Candidates for a given density from crystals of space group F-43m

Among 9 crystals of space group F-43m, which one has a density of 1.7 g/cm³? The tolerance is 0.3 g/cm³. Candidates are calculated one after another with PBE in VASP 6.6.1. The following table gives the mean atomic mass of all candidates. These values were available before the search.

| candidate | mean atomic mass (u) |
|---|---|
| Na4AlPS4 | 27.82 |
| YNbSe4 | 82.95 |
| NbPO4 | 31.31 |
| Rh8H | 91.59 |
| Y5Ti | 82.07 |
| MgSn4N | 85.53 |
| SnTe5 | 126.12 |
| GaIr4Ru | 156.61 |
| Mn3B4 | 29.72 |

For crystals of space group F-43m, earlier results link the mean atomic mass and the density. Where the mean atomic mass is higher, the density is mostly higher. This guides the selection.

We start with Rh8H. The calculation gives 11.8 g/cm³. Too high, so we move to a lower mean atomic mass. The candidate is Na4AlPS4, at 27.82 u. The calculation yields 1.6 g/cm³. This matches the target of 1.7 g/cm³ within the tolerance. It is the crystal that was sought.